**Screening crystals of three elements by Young's modulus**

We search 12 crystals of three elements for a Young's modulus of 213 GPa, within 20 GPa, calculating one candidate at a time with LDA in VASP 6.6.1.

Earlier calculations already give the mean nearest-neighbour distance of each candidate, so we list them here.

```
candidate          mean nearest-neighbour distance (Å)
Al2AsP (R3m)                                     2.380
YTaO4 (I-4m2)                                    2.000
Al3PN2 (Imm2)                                    1.963
LiAlAu2 (Heusler)                                2.666
Ca2TeSe (P4/mmm)                                 3.014
Al2SbAs (R3m)                                    2.502
VWO4 (Cmmm)                                      1.917
TiV2B6 (R-3m)                                    1.905
Li2MgIn (Heusler)                                2.828
Mg3ZnSe4 (P3m1)                                  2.494
ZrTiN2 (P4/mmm)                                  2.184
B6Sb5As (P3m1)                                   2.199
```

If we look at earlier results for crystals of three elements, a larger mean nearest-neighbour distance mostly comes with a lower Young's modulus. We choose the next candidate with that in mind.

We try TiV2B6 first and find 627 GPa. That lands too high. We choose Li2MgIn, which has a larger mean nearest-neighbour distance of 2.828 Å, and get 62 GPa. If we draw a straight line through the last two points, the target sits near a mean nearest-neighbour distance of 2.581 Å. The closest remaining candidate is Al2SbAs, at 2.502 Å, and it gives 87 GPa. Since we're below the target, we try B6Sb5As, with its smaller mean nearest-neighbour distance of 2.199 Å. It gives 219 GPa. This crystal meets 213 GPa, and we need to look no further.